**A target work function among films that contain indium**

We searched 10 films that contain indium for one with a work function of 4.121 eV, within 0.030 eV, computing the work function of each candidate in turn with PBEsol in GPAW.

For each candidate the mean nearest-neighbour distance is already known from earlier calculations:

```
candidate          crystal structure                     film  mean nearest-neighbour distance (Å)
Ca2In(010)                      Pnma                   10.6 Å                                 3.28
InBi(100)                          –  12 Å, Bi at the surface                                 3.10
Al2In(11-20)               CdI2 type                    4.5 Å                                 2.91
Al2GaInTe3Se(010)               Immm                    5.8 Å                                 2.78
Y2In(11-20)                 P6_3/mmc                    8.0 Å                                 3.15
InAu2Bi(11-20)                 P-6m2                    6.6 Å                                 2.79
LaIn3(111)                Cu3Au type                   10.9 Å                                 3.22
AlIn2Ni2(0001)                     –  10 Å, Al at the surface                                 2.51
In6CuAg(110)                    C2/m                    3.9 Å                                 2.66
YIn3(111)                          –  10 Å, In at the surface                                 3.16
```

Earlier results for films that contain indium show that those with a larger mean nearest-neighbour distance mostly have a smaller work function, which guides the choice among these candidates.

1. The first candidate is Y2In(11-20), whose work function comes out as 3.635 eV.
2. Too low, so a smaller mean nearest-neighbour distance was needed next. InAu2Bi(11-20), with a mean nearest-neighbour distance of 2.79 Å, yields 4.421 eV.
3. The last two results, taken on a straight line, call for a mean nearest-neighbour distance near 2.93 Å, and the best match remaining, Al2In(11-20) with 2.91 Å, gives 4.242 eV.
4. Since the result is too high, we chose InBi(100), whose mean nearest-neighbour distance is larger at 3.10 Å, and obtained 4.138 eV.

The result falls within the tolerance, so this is the crystal the search was looking for.